The biaxial strain in the (001) plane at which RbKY2Cd2As4 (Cm) reaches a target band gap

Using PBEsol in VASP 6.6.1, we determine the biaxial strain in the (001) plane at which RbKY2Cd2As4 (Cm) attains a band gap of 0.64 eV, to within 0.01 eV. We compute this quantity only at -1.5, 0, +1.5 and +3 %.

The first run, at -1.5 %, gives 0.80 eV. The search starts at one end of the range, where the value turns out too high. The remaining settings all lie on one side, and the run with 0 % returns 0.72 eV.

From a linear estimate, the target lies at about +1.5 %. The nearest setting we can use is +1.5 %, and it yields 0.64 eV. With this value inside the tolerance around the target of 0.64 eV, the search concludes.